Using GPAW with PBEsol, we calculate the Fermi velocity of 10 crystals of the CdI2 type, one at a time, until one reaches 2.5 ×10⁵ m/s within 0.1 ×10⁵ m/s. The crystal structures were relaxed beforehand with PBE+D3(BJ). Each candidate's mean atomic mass is already available, as shown below.

```
candidate  mean atomic mass (u)
GeSe2                        77
TiTe2                       101
VS2                          38
PtTe2                       150
HfTe2                       145
TaS2                         82
TiSe2                        69
TiS2                         37
RhTe2                       119
RuS2                         55
```

Earlier results for crystals of the CdI2 type show that those with a higher mean atomic mass mostly have a higher Fermi velocity, which guides our choice among them.

The first candidate is HfTe2, with a Fermi velocity of 5.2 ×10⁵ m/s. To bring the value down, the search moves to a lower mean atomic mass and takes RuS2 (55 u), which gives 2.5 ×10⁵ m/s. This crystal fits the search, and no further candidates need to be checked.